We look for the pressure that brings the mean nearest-neighbour distance of Al2TeSe4 (I4/m) to 2.4646 Å (tolerance 0.0006 Å), calculating with r2SCAN in VASP. Calculations can be done at 0, 0.5, 1 and 1.5 GPa and at no other setting.

At 0 GPa, the result is 2.4730 Å. The value so far is too high. Since pressure usually brings the atoms closer together, the next setting to try is 0.5 GPa. It gives 2.4697 Å. A linear estimate from the last two points puts the target near 1.27 GPa. We run the closest available setting, 1.5 GPa, and get 2.4635 Å. The target lies between the results at 0.5 GPa and 1.5 GPa, so the next run is at 1 GPa. It gives 2.4665 Å. No available setting hits 2.4646 Å. It lies between the results of the neighbouring settings 1 GPa and 1.5 GPa, and both miss the tolerance. Closest is 1.5 GPa at 2.4635 Å. By linear interpolation, the target would be reached at about 1.32 GPa.